At what biaxial strain in the (0001) plane does the volume per atom of Ti2ZnCdO6 (R3) reach 11.00 Å³, within 0.01 Å³? Calculations with PBEsol in GPAW 26.7.0 are used to answer this. The available settings are limited to -1, -0.5, 0, +0.5 and +1 %.

At -0.5 %, the first run yields 10.88 Å³. So far the value is too low. The next setting, 0 %, is chosen on the side indicated by the fact that stretching a crystal usually gives it more volume, and it gives 10.94 Å³.

From a linear estimate through the last two points, the target lies at about +0.50 %. The run at the nearest available setting, +0.5 %, gives 10.99 Å³. This meets the target of 11.00 Å³ within the tolerance, and no further runs are needed.